## Screening crystals that contain zinc for a given maximum zone-centre phonon frequency without LO shift

Among 15 crystals that contain zinc, one with a maximum zone-centre phonon frequency without LO shift of 534 cm⁻¹, within 20 cm⁻¹, is sought. Calculations use SevenNet-0 in SevenNet, for one candidate at a time.

Earlier calculations provide the bulk modulus for each candidate, as listed in the table.

| candidate | structure | bulk modulus (GPa) |
|---|---|---|
| Zn2Al3GaO8 | Cm | 175.8 |
| BaZnNF | P4/nmm | 63.3 |
| ZnIn4CdO8 | F-43m | 130.6 |
| Mg4ZnCdO6 | P-3m1 | 151.3 |
| Ba4ZnCdSn2 | R-3m | 20.1 |
| ZnHgSn2O6 | R3 | 120.2 |
| VZn3 | Cu3Au type | 119.4 |
| MgZnCd2O4 | P3m1 | 101.7 |
| Mg2Zn3O5 | I-4m2 | 122.0 |
| HfZn4SiO8 | I-4 | 112.6 |
| MgZn2CdS4 | Cm | 59.7 |
| MgZnSn2O6 | R3 | 143.0 |
| MgZnF4 | Cmmm | 93.1 |
| Ca2ZnO3 | P-6m2 | 90.4 |
| ZnAg2SiS4 | I-42m | 51.0 |

Among crystals that contain zinc, earlier results link a higher bulk modulus to a higher maximum zone-centre phonon frequency without LO shift in most cases. This guides the search.

The search begins with ZnAg2SiS4, which gives a maximum zone-centre phonon frequency without LO shift of 444 cm⁻¹. Since the result is too low, BaZnNF comes next. Its bulk modulus of 63.3 GPa is higher. The calculation gives 412 cm⁻¹. The result for BaZnNF moved away from the target. This goes against the rule of thumb. So the bulk modulus is not all that counts. The search goes on. Since the result is too low, MgZnF4 comes next. Its bulk modulus of 93.1 GPa is higher. The calculation gives 484 cm⁻¹. By a straight line through the last two results, the target needs a bulk modulus of about 113.8 GPa. We pick HfZn4SiO8, whose bulk modulus of 112.6 GPa is closest. It gives 813 cm⁻¹. From the last two results, a linear estimate gives a bulk modulus of about 96.1 GPa. Among the remaining crystals, MgZnCd2O4 is nearest, at 101.7 GPa. The calculation gives 541 cm⁻¹. The crystal matches the target within the tolerance. The search ends.